### Finding the biaxial strain in the (0001) plane at which NbSi5C6 (P3m1) reaches a target volume per atom

Which biaxial strain in the (0001) plane gives NbSi5C6 (P3m1) a volume per atom of 10.989 Å³? We accept results within 0.030 Å³. The calculations use the unnamed code with r2SCAN. Only a fixed set of settings can be used. These are -1.6, -0.8, 0, +0.8 and +1.6 %.

The first run, at -1.6 %, gives 10.688 Å³. So far the result is too low. Because stretching a crystal usually gives it more volume, the next setting is -0.8 %. It gives 10.836 Å³.

Fit a straight line to the last two points. It predicts the target at about +0.03 %. So we try 0 %, which gives 10.982 Å³. The result lies within the tolerance of the target value. We stop.